To identify a crystal with a mean nearest-neighbour distance of 2.08 Å (tolerance 0.04 Å) among 12 crystals that contain scandium, candidates were calculated sequentially with MACE-MPA-0 in MACE. The table below gives the mean atomic mass for each candidate.

| candidate | structure | mean atomic mass (u) |
|---|---|---|
| ScInN2 | P4/mmm | 47 |
| Sc2AlAs3 | P-6m2 | 57 |
| Sc3AlGaN5 | Cm | 30 |
| Mg2ScTa | Pmm2 | 69 |
| Sc2O3 | R-3 | 28 |
| Y2ScCu3O6 | C2/m | 42 |
| ScTaO4 | I4_1/a | 48 |
| YSc6GaN8 | Pmm2 | 34 |
| Sc2CuAgO4 | P-6m2 | 41 |
| ScNbSn4 | I422 | 102 |
| ScCu3S3 | R-3 | 47 |
| YSc2In2N5 | Immm | 48 |

Earlier results show that mean nearest-neighbour distances of crystals that contain scandium mostly rise with their mean atomic masses. The choice of candidates follows this. Starting with ScInN2, the result is 2.30 Å. Since the value is above the target, YSc6GaN8 is chosen next for its lower mean atomic mass of 34 u. It yields 2.23 Å. Above target. Next is Sc2O3, with a lower mean atomic mass (28 u). Result: 2.08 Å. This crystal is the one sought, and the search ends.